The question is at which biaxial strain in the (110) plane the strain normal to the plane of Ga2SbAs (P-4m2) reaches −0.80 %, within 0.20 %. I answered it with MACE-MPA-0 calculations in MACE. Keep in mind that runs are only possible at -1.6, -0.8, +0.8 and +1.6 %, so the answer has to be one of those settings.

The first setting tried is −1.6 %, which gives 1.73 %. The value so far is too high. Since a crystal that is stretched in a plane usually gets thinner across it, the next setting to try is −0.8 %, which gave 0.86 %. From the last two runs, a linear estimate gives about +0.73 %. The next run is at +0.8 %, the closest setting available, and it gives −0.92 %. That's within the tolerance, so the search is done.